For W2MoO9 (Cmmm), we look for the strain along [010] under uniaxial stress that brings the density to 5.450 g/cm³, allowing a tolerance of 0.006 g/cm³. Each run is a PBE calculation in VASP 6.6.1. For this question, results are available only for -1.5, -0.75, 0, +0.75 and +1.5 %.

At 0 %, the first calculation yields 5.480 g/cm³. We know that stretching a crystal usually lowers its density. With the current value too high, this points to +1.5 % as the next setting, and the run there gives 5.420 g/cm³. If we draw a straight line through the last two results, it meets the target near +0.75 %. We therefore run at +0.75 %, the closest available setting, and obtain 5.450 g/cm³. Since this falls within the tolerance, the search ends after three runs.